To find a bulk modulus of 279.9 GPa, within 7.0 GPa, among 12 crystals of space group I4/mmm, we evaluate the candidates one at a time with PBEsol in the unnamed plane-wave code. The following table reports the volume per atom of each candidate as known from earlier calculations.

```
candidate     volume per atom (Å³)
Co2Ni5Pt                      11.1
Hf2TiVN4                      10.4
Ti6Ta                         16.7
V7Ru                          12.9
V7Mn                          12.5
Mg2CoNi4RhC2                  11.0
VSi2                          12.5
TaNb7                         17.5
CuAgSn                        17.5
ScCu2                         14.5
ZrHf3N4                       11.5
Ti3VC4                         9.6
```

The search draws on a trend among crystals of space group I4/mmm: in earlier results, those with a larger volume per atom mostly show a lower bulk modulus.

First in line is VSi2, with a calculated bulk modulus of 184.7 GPa. To raise the result, the next candidate is Ti3VC4, whose volume per atom of 9.6 Å³ is smaller. It gives 282.8 GPa. This meets the target of 279.9 GPa, so this crystal is the one sought.